Among 15 crystals that contain scandium, we look for one whose minimum direct gap equals 3.869 eV to within 0.100 eV. The minimum direct gap is calculated with r2SCAN in VASP, one candidate after another. Before starting, we list the mean nearest-neighbour distance of each candidate, which is known from earlier calculations.

| candidate | structure | mean nearest-neighbour distance (Å) |
|---|---|---|
| YScInN3 | Imm2 | 2.30 |
| La2YSc3O9 | P3m1 | 2.23 |
| ScGa2InN4 | P2/m | 2.16 |
| ScAlN2 | P-6m2 | 2.04 |
| YSc2N3 | P4/mmm | 2.27 |
| LiScS2 | P3m1 | 2.45 |
| ScAlCdTe4 | I-4 | 2.69 |
| Y3Sc3Ta2O14 | C2 | 2.05 |
| ScAl3C3 | P6_3/mmc | 2.06 |
| ScAlO3 | Imma | 1.91 |
| ScIn3N4 | Pm | 2.13 |
| Sc3Zn2AlO8 | R-3m | 1.99 |
| YScInN3 | Pm | 2.32 |
| Y2Sc3N5 | C2/m | 2.26 |
| LuScTa2O8 | P2 | 1.96 |

Within crystals that contain scandium, earlier results show that a smaller minimum direct gap is mostly found together with a larger mean nearest-neighbour distance, and we let this guide the choice.

1. The first candidate is Y2Sc3N5, and the calculation gives a minimum direct gap of 1.085 eV.
2. As the last result is too low, we pick LuScTa2O8, whose mean nearest-neighbour distance of 1.96 Å is smaller, and find 4.694 eV.
3. A straight line through the last two results puts the target at a mean nearest-neighbour distance of about 2.03 Å. Of the crystals left, ScAlN2 comes nearest, with 2.04 Å, and it gives 2.287 eV.
4. The straight line through the two most recent results reaches the target at a mean nearest-neighbour distance of about 1.99 Å. Choosing the nearest remaining crystal, Sc3Zn2AlO8 with 1.99 Å, we find 3.870 eV.

Since this is within the tolerance of the target, this crystal is the one we were looking for.